Finding the share of Sb replaced by P at which AlSb (zinc blende) reaches a given mean nearest-neighbour distance

Using CP2K and PBE, we sought the share of Sb replaced by P at which the mean nearest-neighbour distance of AlSb (zinc blende) comes to 2.70 Å, with a tolerance of 0.02 Å. The possible settings are 0, 25, 50, 75 and 100 %, and no others.

At 50 %, the starting value is 2.50 Å.

Since the value is too low and one run leaves the direction open, we test 0 % and get 2.70 Å.

The result is within tolerance, which ends the search after two runs.